**Selection of a crystal with a given transverse speed of sound from crystals that contain zirconium**

The task is to find, among 10 crystals that contain zirconium, one whose transverse speed of sound equals 3.4 km/s within 0.1 km/s. Each candidate is calculated in turn with UPET at the PET-OMat-S level.

The mean atomic mass of each candidate is already known and is listed below.

| candidate | structure | mean atomic mass (u) |
|---|---|---|
| ScZr5GaTe2 | Amm2 | 91.78 |
| ZrHfNb4 | F-43m | 106.89 |
| Zr2Ta2VN5 | P-6m2 | 66.53 |
| ZrHf2CrC4 | C2/m | 68.53 |
| ZrTiVSi3 | Amm2 | 45.71 |
| Zr2TiN3 | P2/m | 45.39 |
| ZrWSi2Ge2 | Amm2 | 79.42 |
| ZrHf5CN5 | Cm | 88.81 |
| Zr4HfC2N3 | R-3m | 60.94 |
| Zr2WMo3N6 | P3m1 | 61.52 |

For crystals that contain zirconium, a lower transverse speed of sound has mostly been found together with a higher mean atomic mass in earlier results, and candidates are chosen on this basis.

The first crystal calculated is ZrHfNb4, with a transverse speed of sound of 1.5 km/s. The value falls short of the target. Next, Zr2Ta2VN5 is chosen for its lower mean atomic mass (66.53 u), and 4.2 km/s is obtained. A straight line through the last two results puts the target at a mean atomic mass of about 78.49 u. Of the remaining candidates, ZrWSi2Ge2 comes nearest (79.42 u) and gives 3.4 km/s. This is the crystal that was sought, and the search ends after three runs.